## Search over strain along [11-20] under uniaxial stress for a target volume per atom of LiTaO3 (R3c)

For LiTaO3 (R3c), the question was at which strain along [11-20] under uniaxial stress its volume per atom would equal 10.53 Å³, within 0.01 Å³. It was answered with PBEsol calculations run in VASP 6.6.1. Only -1, -0.5, 0, +0.5 and +1 % were available as settings for the runs.

The starting point was +1 %, where the value came out as 10.59 Å³. The last value was too high. The next setting, 0 %, was taken from the side indicated by the fact that stretching a crystal usually gives it more volume, and the run gave 10.53 Å³. The result matched the target of 10.53 Å³ within the tolerance, and no further runs were made.